This search looks for the share of Ga replaced by Al that brings the formation energy of LiGaO2 (Pna2_1) to −2.2724 eV/atom (tolerance 0.0300 eV/atom). Calculations use PBEsol in VASP. The available settings are limited to 0, 25, 50, 75 and 100 %, and the answer must be sought among these.

We started at 75 % and got −2.6248 eV/atom.

Below target. A second run at 25 % should show the direction. It gives −2.2766 eV/atom.

That is within the tolerance, so the search stops here after two runs.